Using biaxial strain in the (0001) plane to steer AlBN2 (P3m1) toward a chosen density

We look for the biaxial strain in the (0001) plane that brings the density of AlBN2 (P3m1) to 3.27 g/cm³, within 0.02 g/cm³, calculating each setting with PBEsol in the unnamed plane-wave code. We can only run the calculations at -3, -1.5, 0, +1.5 and +3 %.

We start at 0 % and get 3.35 g/cm³.

Because stretching a crystal usually lowers its density and the current value is too high, the next setting to try is +3 %. This yields 3.18 g/cm³.

A straight line through the last two runs reaches the target at about +1.4 %. The nearest available setting is +1.5 %, which gives 3.27 g/cm³.

That result is close enough to the target of 3.27 g/cm³, and we stop after three runs.

All runs so far are collected in the following table, in chronological order.

| strain (%) | density (g/cm³) |
|---|---|
| 0 | 3.35 |
| 3 | 3.18 |
| 1.5 | 3.27 |